## Searching crystals that contain tin for a target elastic constant C44

Which of 10 crystals that contain tin has an elastic constant C44 of 19.42 GPa, within 2.00 GPa? The elastic constant C44 is calculated with PBEsol in the unnamed plane-wave code, one candidate at a time. Earlier calculations give the volume per atom for every candidate, as listed below.

```
candidate	volume per atom (Å³)
SnC (P6_3mc)	15.9
InAuSn2 (P4/mmm)	23.3
Ge2Sn (P3m1)	26.7
In2Ni3Sn (P6/mmm)	16.7
MoSn2 (I4/mmm)	19.1
AgPdSn (I4/mmm)	18.2
CuAuSn2 (P-3m1)	20.3
ZrSn3S8 (R-3m)	23.1
MgAg2SnSe4 (I-42m)	26.8
CuAg5Sn6 (P-3m1)	21.7
```

For crystals that contain tin, previous results suggest a simple guide: where the volume per atom is larger, the elastic constant C44 is mostly lower. The candidates are picked with this in mind.

For MoSn2, the first candidate, the calculated elastic constant C44 is 115.73 GPa. That is too high, so the next candidate has a larger volume per atom: MgAg2SnSe4, with 26.8 Å³. It gives 18.60 GPa. This crystal is the one that was looked for, so the search ends here.